## The biaxial strain in the (001) plane that gives Cd2SeS (P-4m2) a chosen in-plane stress

For Cd2SeS (P-4m2), the in-plane stress depends on biaxial strain in the (001) plane. The aim is a value of -0.7 GPa, within 0.1 GPa. The calculations are done with PET-OMat-S in UPET 0.3.1. The settings at which a calculation may be performed are restricted to -3, -1.5, +1.5 and +3 %.

The search begins at +1.5 %. There the value is 0.6 GPa.

So far the result was too high. It is known that more stretching needs more tensile stress. That pointed to -1.5 % as the next setting. The run gave -0.7 GPa. The target is -0.7 GPa, and this is within the tolerance. We stop here.